There are 11 crystals of space group Cm that contain phosphorus to choose from. We want an effective hole mass of 0.134 mₑ, with a tolerance of 0.005 mₑ. VASP 6.6.1 computes one candidate at a time with LDA.

The band gaps below are taken from earlier calculations, one per candidate.

| candidate | band gap (eV) |
|---|---|
| Al2Ga3As3P2 | 1.287 |
| Al2Ga3As2P3 | 1.314 |
| AlIn2As2P | 0.657 |
| Al2Ga3As4P | 1.272 |
| AlIn3P4 | 1.155 |
| Sc2GaPO7 | 4.540 |
| Al3In3SbP5 | 1.224 |
| AlGa2In3P6 | 1.042 |
| AlGa6InAs6P2 | 0.582 |
| GaIn4P5 | 0.727 |
| AlGa5AsP5 | 0.508 |

The choice rests on earlier results for crystals of space group Cm that contain phosphorus. There, a larger band gap mostly comes with a larger effective hole mass. We start with Al2Ga3As3P2. The result is 0.198 mₑ. The value is too high. We choose AlIn3P4, whose band gap is smaller, at 1.155 eV. It returns 0.243 mₑ. This result of AlIn3P4 runs against the guide. So the band gap is not the only thing that counts. We go on with the search. To bring the value down toward the target, a smaller band gap was tried: AlGa2In3P6, at 1.042 eV, which gave 0.195 mₑ. The result lies above the target. So we move to a smaller band gap. GaIn4P5, with 0.727 eV, gives 0.136 mₑ. This matches the target of 0.134 mₑ. The crystal sought is found after four runs.